Of 11 crystals with the zinc-blende structure, I want the one whose minimum direct gap is 4.1 eV, within 0.1 eV. Calculations with G0W0@PBE in VASP are done for one candidate at a time. The structures used here come from earlier relaxations with PBEsol. For all candidates the mean atomic mass is known in advance:

| candidate | mean atomic mass (u) |
|---|---|
| ZnTe | 96.5 |
| BeTe | 68.3 |
| SiC | 20.0 |
| AgBr | 93.9 |
| LiBr | 43.4 |
| MgS | 28.2 |
| GaN | 41.9 |
| ZnS | 48.7 |
| ZnSe | 72.2 |
| PbS | 119.6 |
| BP | 20.9 |

For crystals with the zinc-blende structure, earlier results suggest that a higher mean atomic mass mostly goes with a smaller minimum direct gap, and the choice of candidates follows this.

1. The first candidate is ZnSe, and its minimum direct gap comes out as 2.4 eV.
2. Since the value is too low, a lower mean atomic mass is needed. GaN has 41.9 u and gives 2.9 eV.
3. The value falls short, so I move to SiC, where the mean atomic mass is lower (20.0 u). It gives 5.6 eV.
4. The last two results, on a straight line, call for a mean atomic mass near 32.2 u. MgS comes closest with 28.2 u and gives 5.1 eV.

Summary after four runs: the search found no crystal. With 4.1 eV as the target, the search rule and the results in hand place the wanted mean atomic mass between 28.2 u and 41.9 u, and no remaining candidate has a value there. The closest result was 5.1 eV, for MgS.